The question is which of 13 crystals of the Cu3Au type that contain palladium has a lattice parameter a of 3.9018 Å, to within 0.0100 Å. The lattice parameter a is calculated for one candidate at a time with SevenNet at the SevenNet-l3i5 level.

The mean atomic mass is already known for every candidate and is listed in the following table.

| candidate | mean atomic mass (u) |
|---|---|
| VPd3 | 92.6 |
| Ni3Pd | 70.6 |
| PdPt3 | 172.9 |
| FePd3 | 93.8 |
| Pd3Ru | 105.1 |
| GaPd3 | 97.2 |
| AlPd3 | 86.6 |
| Pd3Ir | 127.9 |
| Mn3Pd | 67.8 |
| Fe3Pd | 68.5 |
| ScPd3 | 91.1 |
| Pd3Sn | 109.5 |
| Cu3Pd | 74.3 |

In earlier results for crystals of the Cu3Au type that contain palladium, the mean atomic masses and lattice parameters a have mostly risen together, a higher mean atomic mass usually meaning a larger lattice parameter a. The selection follows this pattern. The calculation for Pd3Ir, the first candidate, yields 3.9323 Å. This is too high, so a crystal with a lower mean atomic mass is taken next: Pd3Sn, whose mean atomic mass is 109.5 u. It gives 4.0458 Å. The calculation for Pd3Sn runs counter to the rule of thumb and takes the result further from the target. Clearly, the mean atomic mass is not the whole story, and the search continues. The next candidate, Cu3Pd, has a lower mean atomic mass, namely 74.3 u, since the last result was too high. Its value is 3.7163 Å. A straight line through the last two results puts the target at a mean atomic mass of about 94.1 u. Of the remaining candidates, FePd3 comes nearest (93.8 u), and it gives 3.8979 Å. This crystal therefore meets the requirement, and the search is complete.